I sought the biaxial strain in the (100) plane at which the mean nearest-neighbour distance of Hg2SeS (P-4m2) comes to 2.582 Å with a tolerance of 0.002 Å, running rSCAN calculations in VASP 6.6.1 at several settings. The available data are limited to the settings -3.6, -2.4, -1.2 and 0 %.

A first calculation at 0 % yields 2.605 Å.
It is known that stretching a crystal usually moves its atoms apart. With the current value too high, this points me towards -2.4 %, where the result is 2.587 Å.
The straight line through the previous two results meets the target near -3.1 %. I chose -3.6 % as the closest setting and obtained 2.579 Å.
No setting meets the tolerance. The target of 2.582 Å lies between the results for -3.6 % and -2.4 %, two neighbouring settings, but neither comes close enough. The nearer of the two is -3.6 %, with 2.579 Å, and a straight line between the two results reaches the target at about -3.2 %.